We seek the share of Ti replaced by Hf at which TiSi2 (Fddd) attains a lattice parameter c of 8.5982 Å to within 0.0050 Å, determining it through PET-MAD-S 1.6 calculations in UPET. Because runs can be performed only at 0, 8.33, 12.5 and 25 %, the discussion that follows is confined to these settings.

Starting at 8.33 %, one obtains 8.5351 Å. The first value undershoots, and to learn which way to proceed a run at 25 % is added, which gives 8.6013 Å. This lies within the tolerance, and the search ended there.